The density of ThCN (C2/m) is to be brought to 8.49 g/cm³ (tolerance 0.02 g/cm³) by varying the biaxial strain in the (100) plane. Each run uses r2SCAN in the unnamed plane-wave code. Settings that can be run are limited to -2, -1, 0, +1 and +2 %.

The first calculation, at 0 %, yields 8.42 g/cm³. The value is too low. Stretching a crystal usually lowers its density, so the search moves to -1 %, which gives 8.50 g/cm³.

The target was 8.49 g/cm³, and this result is within tolerance. Done. By interpolation between the runs, the exact value 8.49 g/cm³ corresponds to about -0.88 %.